We search among 13 crystals of space group R3m for a crystal with an effective hole mass of 0.481 mₑ, within 0.060 mₑ. We calculate the effective hole mass for one candidate at a time with PBEsol in VASP 6.6.1.

Earlier calculations give the following values of minimum direct gap for the candidates.

| candidate | minimum direct gap (eV) |
|---|---|
| MgZnCd2Se4 | 0.891 |
| Al5Ga2N7 | 2.961 |
| AlB3P2N2 | 0.921 |
| Cs2TeBr3Cl3 | 2.478 |
| Mg2Zn2SeS3 | 1.748 |
| InBN2 | 0.824 |
| Hf2NiPtSn2 | 1.114 |
| Na2TeBr3Cl3 | 2.365 |
| GaIn4P5 | 0.467 |
| ScAl2GaN4 | 2.216 |
| Zn2BeS3 | 2.783 |
| LuGe3H3O6 | 2.136 |
| Zn3Ga2O6 | 0.938 |

For crystals of space group R3m, a larger minimum direct gap mostly goes with a larger effective hole mass in earlier results. We use this trend to choose the next candidate.

1. We start with Na2TeBr3Cl3 and obtain an effective hole mass of 1.504 mₑ.
2. The result lies above the target, which points to Hf2NiPtSn2 with its smaller minimum direct gap of 1.114 eV. It yields 0.521 mₑ.

With this result inside the tolerance, the search identifies this crystal and concludes after two runs.